For CaPb3I8 (single layer), the biaxial strain in its plane giving an ionisation energy of 7.014 eV, within 0.005 eV, was sought. The runs used HSE06@PBE in GPAW. The calculations used structures previously relaxed with PBE. Runs were available for 0, +0.75, +1.5 and +3 %, and only for these.

Starting at +3 %, the calculation returned 7.056 eV.

The value from the first run was too high. That run had used an extreme setting, so all remaining settings lay on one side of it, and +1.5 % came next, giving 7.017 eV.

This lay close enough to 7.014 eV, and the search was ended after two runs.